# In search of the right shear strain between [001] and [100]: the Fermi velocity of Al2Ni (I4/mmm)

My question here is simple: what shear strain between [001] and [100] brings the Fermi velocity of Al2Ni (I4/mmm) to 8.164 ×10⁵ m/s, give or take 0.010 ×10⁵ m/s? To find out, I ran PW91 calculations in SIESTA 5.4.2. I could only run the calculations at 0, +2.25, +4.5 and +6.75 %, so the answer has to come from those settings.

My first run, at 0 %, gives 8.203 ×10⁵ m/s.

At the edge of the available range, the first setting gives a value above the target. The search is thus restricted to one side. Setting +2.25 % is tried next and yields 8.171 ×10⁵ m/s.

That is close enough to the target of 8.164 ×10⁵ m/s, so the search ends after two runs.